Looking for the biaxial strain in the (0001) plane that gives YbC6 (P6_3/mmc) a density of 5.827 g/cm³ (within 0.006 g/cm³). Using r2SCAN in the unnamed code. Settings are limited to -2.25, -1.5, -0.75 and 0 %. Other values cannot be run.

First run at 0 %: 5.702 g/cm³. Value too low at this point. Stretching a crystal usually lowers its density, so we try −1.5 % next. The run gives 5.794 g/cm³. From a straight line through the last two results: about −2.04 %. Nearest setting, −2.25 %, gives 5.831 g/cm³. That is within the tolerance. We stop here.

All runs so far, in the order they were made:

| strain (%) | density (g/cm³) |
|---|---|
| 0 | 5.702 |
| −1.5 | 5.794 |
| −2.25 | 5.831 |